Share of S replaced by Te needed for a given lattice parameter c of WMo3Se3S5 (Pm)

The question is at which share of S replaced by Te the lattice parameter c of WMo3Se3S5 (Pm) reaches 12.7550 Å, within 0.0600 Å. Calculations with r2SCAN+rVV10 in VASP 6.6.1 answer it. Runs are available only at 0, 20, 60, 80 and 100 %.

At 100 %, the first run gives 14.0403 Å. The starting setting was the most extreme one available. Its value exceeded the target. Settings on the far side do not exist, so the search moved the other way. With 80 %, the value is 14.0283 Å. The result is closer but not yet there. A run further on, at 60 %, gives 13.5535 Å.

A straight line through the last two results meets the target near 26 %. The run at 20 % gives 13.0895 Å. The last step went the right way but not far enough. The next run is at 0 %. It gives 12.7797 Å. No further runs are needed. The tolerance is met.